At what biaxial strain in the (0001) plane does the density of WSiC2 (P3m1) reach 8.66 g/cm³, to within 0.01 g/cm³? We answer this with calculations using PBEsol in VASP 6.6.1. We can carry out runs at -1, -0.5, 0, +0.5 and +1 % and at no other settings.

We begin at 0 % and obtain 8.53 g/cm³. So far the value is too low. Physics gives a clear hint here: stretching a crystal usually lowers its density. Following that hint, we move to -0.5 % and obtain 8.59 g/cm³.

Drawing a straight line through the last two results, we expect the target at roughly -1.08 %. We run at -1 %, the closest available setting, and obtain 8.66 g/cm³. That is close enough to the target of 8.66 g/cm³, so we stop.